The question: which of 17 crystals of two elements has a density of 16.197 g/cm³, within 0.300 g/cm³? The density is calculated with PET-MAD-S 1.6 in UPET 0.3.1, for one candidate at a time.

For each candidate we already have the mean atomic mass:

| candidate | structure | mean atomic mass (u) |
|---|---|---|
| ZnTe | P6_3mc | 96.5 |
| GaSn | NiAs type | 94.2 |
| BiF3 | ReO3 type | 66.5 |
| CdTe | P6_3mc | 120.0 |
| MnBe2 | P6_3/mmc | 24.3 |
| SrSi | Cmcm | 57.9 |
| Nb3Ir | Pm-3n | 117.7 |
| Na3Sb | P6_3/mmc | 47.7 |
| TiAu4 | I4/m | 167.1 |
| ZrAl2 | P6_3/mmc | 48.4 |
| Ag2O3 | Fdd2 | 52.7 |
| GaCu2 | I4/mmm | 65.6 |
| Nb2C | CdI2 type | 65.9 |
| Si2Ge | P-3m1 | 42.9 |
| Ta2S5 | I4/mmm | 74.6 |
| SO3 | R-3c | 20.0 |
| TiN | rock salt | 30.9 |

We use a rule from earlier results for crystals of two elements. A higher mean atomic mass usually comes with a higher density. This guides the choice.

1. CdTe comes first. Its density is 5.660 g/cm³.
2. This is below the target. Next comes TiAu4, whose mean atomic mass is higher: 167.1 u. It gives 16.283 g/cm³.

This is the crystal we were looking for.